**Screening films that contain lanthanum by minimum direct gap**

Which of 12 films that contain lanthanum has a minimum direct gap of 4.43 eV, within 0.20 eV? We calculate the minimum direct gap for one candidate at a time, using r2SCAN in the unnamed code.

The following table gives the mean nearest-neighbour distance of every candidate, taken from earlier calculations.

| candidate | crystal structure | film | mean nearest-neighbour distance (Å) |
|---|---|---|---|
| LaY3O6(11-20) | P3m1 | 3.7 Å | 2.1407 |
| La5Bi5S2O18(001) | – | 10 Å, S at the surface | 2.1623 |
| LaBiTeO2(100) | I4mm | 4.0 Å | 2.3461 |
| La5As4P(010) | Immm | 9.1 Å | 3.0275 |
| La2MgHfO6(11-20) | R-3 | 8.6 Å | 2.0835 |
| La5Bi5Se2O18(001) | – | 10 Å, Se at the surface | 2.1703 |
| LaSO(110) | Cmce | 10.7 Å | 2.2203 |
| LaCoSi(100) | P4/nmm | 4.0 Å | 2.2562 |
| LaAgSO(100) | P4/nmm | 16.4 Å | 2.4668 |
| KLaHf2O6(100) | I-42m | 11.4 Å | 2.1257 |
| LaNbO4(110) | C2/c | 9.8 Å | 1.9507 |
| LaYO3(10-10) | R32 | 3.5 Å | 2.1731 |

For films that contain lanthanum, earlier results show that the mean nearest-neighbour distance and the minimum direct gap mostly move in opposite ways. So a larger mean nearest-neighbour distance points to a smaller minimum direct gap. I chose candidates with this in mind.

The first candidate is LaCoSi(100). Its minimum direct gap comes out as 0.44 eV. That value is too low. We move to a smaller mean nearest-neighbour distance and take LaNbO4(110), whose mean nearest-neighbour distance is 1.9507 Å. The result is 4.40 eV. This is within the tolerance of the target. So this is the crystal we were looking for.